Among 11 crystals that contain germanium, one with a minimum direct gap of 1.010 eV, within 0.100 eV, is wanted. The calculations are done with r2SCAN+D3(BJ) in GPAW, candidate by candidate. Note the two steps: the structures were relaxed with PBE+D3(BJ), and the properties were calculated afterwards with a different method.

The table below lists the mean atomic mass of each candidate, which is already known.

| candidate | structure | mean atomic mass (u) |
|---|---|---|
| GeSeS | P3m1 | 61.2 |
| SiGeN2F2 | Cmmm | 27.8 |
| GeO2 | rutile | 34.9 |
| GeSnAs2 | P3m1 | 85.3 |
| GeC | P6_3/mmc | 42.3 |
| GeSnS4 | P2/m | 53.3 |
| GeO2 | P-3m1 | 34.9 |
| GeP | C2/m | 51.8 |
| GePbAsP | R3m | 96.4 |
| Si3Ge3As2P4 | Cm | 48.0 |
| GeO2 | I4/m | 34.9 |

Among crystals that contain germanium, earlier results suggest that the minimum direct gap is mostly smaller when the mean atomic mass is higher. The search makes use of this trend.

For GeSnAs2, the first candidate, the calculated minimum direct gap is 0.448 eV. The value falls short of the target, so we go to a lower mean atomic mass. For GeSeS (mean atomic mass 61.2 u), the result is 1.064 eV. The search ends here, as this crystal matches what we were looking for.